## Finding the right biaxial strain in the (0001) plane for the density of Zr2Rh3Mo (R-3m)

In this part we want to find the biaxial strain in the (0001) plane at which the density of Zr2Rh3Mo (R-3m) reaches 9.395 g/cm³, within 0.030 g/cm³. To answer this we ran calculations with PET-OMat-S in UPET. The calculations could be done at -3, -1.5, 0, +1.5 and +3 % only.

The first run, at 0 %, gives 9.549 g/cm³.

Our current value is too high. From physics we expect that stretching a crystal usually lowers its density. Following that, we chose +1.5 %, and it gave 9.380 g/cm³. This meets the target of 9.395 g/cm³ within the tolerance, which ends the search.